It is to be determined at which pressure the change in volume per atom of Na2LiAg2F5 (Imm2) reaches −9.49 %, within 0.50 %. This is answered by calculations with PET-OMat-S in UPET 0.3.1. Calculations can be performed only at 3, 6, 9 and 12 GPa.

Starting at 12 GPa, the first result is −15.35 %.

The first run was made at the extreme setting of the range, and the value obtained there was too low. Only settings on one side remain, so 6 GPa is run next. It gives −9.30 %.

This result is accepted as within the tolerance, and the search is concluded.